A crystal with a maximum zone-centre phonon frequency without LO shift of 240 cm⁻¹, within 20 cm⁻¹, is sought among 15 crystals of space group Cm. One candidate at a time is calculated with MACE-MPA-0 in MACE. Previous calculations give the volume per atom of all candidates. They are shown in the following table.

```
candidate    volume per atom (Å³)
Al3AsPN                    17.412
HfGe2SnO8                  12.517
AlIn6As7                   28.692
Cu2GeSe3                   22.385
Y2ScInN4                   13.539
Al2GaIn2As5                25.754
Pb2Sb2Te3S2                33.754
ScAl3O6                     9.901
B4SbAsP2                   13.859
BaSrSb2O6                  15.415
TaBi2PO8                   12.662
Ga3SbAsP                   24.429
GaInBSb3                   27.270
AlIn2BSbAs3                25.356
La4LuYO9                   15.662
```

We rely on a trend found in earlier results for crystals of space group Cm. A larger volume per atom there mostly comes with a lower maximum zone-centre phonon frequency without LO shift. This trend informs which candidate to try.

Starting with TaBi2PO8, the result is 887 cm⁻¹.

The result is above the target. A larger volume per atom is chosen next: AlIn6As7, with 28.692 Å³, which gives 328 cm⁻¹.

A straight line through the last two results puts the target at a volume per atom of about 31.216 Å³. Of the remaining candidates, Pb2Sb2Te3S2 comes nearest, with 33.754 Å³. It gives 239 cm⁻¹.

This crystal is the one that was sought. Its value matches the target of 240 cm⁻¹ within the tolerance.